At which pressure does the lattice parameter a of Ca2NbSnO6 (I4/m) come to 5.614 Å, within 0.007 Å? This is answered with PBEsol in VASP 6.6.1. The calculations cover only the settings 0, 2.5, 5 and 7.5 GPa.

At 2.5 GPa, the first run gives 5.553 Å. The result so far is too low. Since pressure usually shortens the lattice parameters, the next setting is 0 GPa. It gives 5.609 Å. With this, the target is reached. Two runs were needed in total.